Goal for Al3Ga2InAs6 (Cm): find the share of As replaced by P at which its lattice parameter c reaches 9.3936 Å, within 0.0200 Å. We calculate this with r2SCAN in the unnamed code. The available settings are limited to 0, 16.7, 66.7, 83.3 and 100 %, and the answer must be sought among these.

Run 1 at 16.7 % gives 9.6047 Å. That is too high, and one run doesn't show which way to go, so we tried 66.7 % next. It gives 9.4408 Å.

A straight line through the last two runs hits the target at about 81 %. The nearest available setting is 83.3 %, which gives 9.3796 Å. That matches 9.3936 Å within the tolerance. Search finished.